## Which share of Nb replaced by Ti gives Nb6AsP5 (C2) the lattice parameter a we want

Here's the question. At what share of Nb replaced by Ti does the lattice parameter a of Nb6AsP5 (C2) reach 4.720 Å, within 0.001 Å? We answer it with SevenNet-0+D3(BJ) calculations in SevenNet. Runs are possible at 0, 5.56, 8.33 and 16.67 %. That's the full list.

Start with 16.67 %. It comes out at 4.703 Å.

The first run used the extreme setting. Its value came out too low. That leaves one direction. We try 5.56 % and get 4.715 Å.

Put a straight line through those two points. The target sits at roughly 0.9 %. We run 0 %, the nearest setting, and get 4.720 Å.

That is inside the tolerance. We end the search after three runs.